**On the share of As replaced by Sn at which AlIn5As6 (Cm) attains a set lattice parameter c**

The share of As replaced by Sn is to be found at which AlIn5As6 (Cm) has a lattice parameter c of 7.367 Å, within 0.005 Å. Calculations are done with PET-MAD-S 1.6+D3(BJ) in UPET. The available settings are limited to 0, 4.17, 8.33 and 16.67 %.

First, 16.67 % is tried, giving 7.550 Å. The result from the first run, made at one end of the settings, is too high. The search is thus confined to one side, and 8.33 % follows. The value obtained is 7.393 Å. The last step went the right way, but not far enough. Further on, 4.17 % gives 7.378 Å. A straight line through the last two runs reaches the target at about 1.1 %. The nearest available setting, 0 %, gives 7.352 Å. The search ends without a match. Between 0 % and 4.17 %, which are adjacent settings, the target of 7.367 Å is crossed, but neither result is within the tolerance. Closest: 4.17 %, giving 7.378 Å. By linear interpolation, the target would be reached at about 2.4 %.